The question was at which pressure the minimum direct gap of BiFeO3 (R3c) reaches 1.900 eV, within 0.020 eV. We answered it with LDA+U calculations in VASP 6.6.1. The structures used here had been relaxed beforehand with PBE. Only the settings 0, 5, 10, 15 and 20 GPa were available for the runs.

At 5 GPa, the first calculation gave 2.160 eV. Too high. With only one point the direction was unclear, so we ran a second calculation at 15 GPa, which gave 1.966 eV.

A linear estimate from the last two runs gave about 18.4 GPa. At 20 GPa, the nearest available setting, the result was 1.861 eV. Results for 15 GPa and 20 GPa, two neighbouring settings, enclosed the target of 1.900 eV. Both lay outside the tolerance, so the search stopped without a match. Of the two, 20 GPa was closer with 1.861 eV, and a linear estimate put the target at about 18.1 GPa.

The following table lists the runs in the order in which they were done.

```
pressure (GPa)  minimum direct gap (eV)
5                                 2.160
15                                1.966
20                                1.861
```